I searched for the share of S replaced by Se at which the mean nearest-neighbour distance of TaS2 (single layer) comes to 2.6138 Å, with a tolerance of 0.0060 Å, running PBE in GPAW. Runs are only possible at 0, 16.7, 50, 83.3 and 100 %, so I'll stick to those.

My first run was at 16.7 %, which gives 2.4959 Å. The value is below the target, and with a single point I can't tell the direction, so I tried 50 % next, which gives 2.5231 Å. The last step helped but wasn't enough, so I went further to 100 %, which comes out at 2.6136 Å. That is within the tolerance, so I stopped there.